# The effective electron mass of MoSeS (R3m) as a function of biaxial strain in the (0001) plane

At what biaxial strain in the (0001) plane is the effective electron mass of MoSeS (R3m) equal to 0.49 mₑ, within 0.01 mₑ? We settle this with PBE+D3(BJ) calculations in VASP. Keep in mind that the runs are limited to -2, -1, 0 and +1 %.

We start at +1 % and get 0.61 mₑ.
We started at the edge of the range and landed too high. From here the search can only go one way, so we try -1 %. This gives 0.52 mₑ.
Drawing a straight line through the last two results, we expect the target at about -1.7 %. At -2 %, the nearest setting we can use, the result is 0.49 mₑ.
This is within the tolerance, and no further runs are needed.